The question here is what strain along [010] under uniaxial stress brings the volume per atom of Ta2NbCr3C6 (Pmmm) to 10.05 Å³, within 0.01 Å³. Runs with PBEsol in VASP are used to find it. Calculations exist at -0.75, 0, +0.75 and +1.5 %. Settings in between were not run.

The search starts at 0 %, where the result is 10.00 Å³. We know that stretching a crystal usually gives it more volume. With the value so far too low, the next run is placed at +1.5 %. It gives 10.11 Å³. Following a straight line through the two most recent runs, the target would be met at roughly +0.68 %. At +0.75 %, the nearest setting, the result is 10.05 Å³. This meets the target of 10.05 Å³ within the tolerance. The search took three runs in total.